## Which of the films with (111) faces has the target surface energy?

We look for a crystal with a surface energy of 0.925 J/m², give or take 0.060 J/m², among 14 films with (111) faces. The surface energy is computed for one candidate after another, with r2SCAN in VASP.

From earlier calculations, the mean nearest-neighbour distance is already known for every candidate:

| candidate | crystal structure | film | mean nearest-neighbour distance (Å) |
|---|---|---|---|
| LuGa3(111) | Cu3Au type | 4.8 Å | 2.6709 |
| Au(111) | fcc | 7.1 Å | 2.9177 |
| Cs2SnBr6(111) | Fm-3m | 18.7 Å | 2.8977 |
| Ag2O(111) | Pn-3m | 5.6 Å | 2.0627 |
| Cs2TeI6(111) | Fm-3m | 20.1 Å | 3.2167 |
| Cu3Pt(111) | Cu3Au type | 6.4 Å | 2.5703 |
| Sn(111) | fcc | 8.2 Å | 3.1484 |
| Rb2S(111) | antifluorite | 9.0 Å | 3.3649 |
| Ru(111) | fcc | 6.5 Å | 2.6089 |
| Al(111) | fcc | 7.0 Å | 2.8147 |
| Pd3Sn(111) | Cu3Au type | 11.5 Å | 2.8037 |
| CoSi2(111) | fluorite | 15.3 Å | 2.2881 |
| Al3Cu(111) | Cu3Au type | 9.0 Å | 2.6706 |
| Mg2Ge(111) | antifluorite | 7.3 Å | 2.7139 |

Past results for films with (111) faces point the way: a larger mean nearest-neighbour distance has mostly come with a lower surface energy, and the choice follows from that.

First up is Rb2S(111), with a surface energy of 0.176 J/m².

Too low a value calls for a smaller mean nearest-neighbour distance. The candidate Au(111), with 2.9177 Å, is calculated next and gives 0.896 J/m².

That matches the target of 0.925 J/m², and the search ends after two runs.